**Finding the biaxial strain in the (11-20) plane at which WO3 (P6/mmm) reaches a target band gap**

This search varies the biaxial strain in the (11-20) plane for WO3 (P6/mmm) until its band gap comes within 0.005 eV of 0.896 eV. Each run uses r2SCAN in VASP. Runs are possible only at -1, 0, +1 and +2 %.

We start at +2 % and get 0.853 eV. The first run uses the setting at one end of the range and gives a value that is too low. Only settings on one side remain, so 0 % comes next. It gives 0.945 eV. By a straight line through the two latest runs, the target falls at about +1.1 %. The closest setting, +1 %, yields 0.899 eV. That is within the tolerance. The search ends after three runs.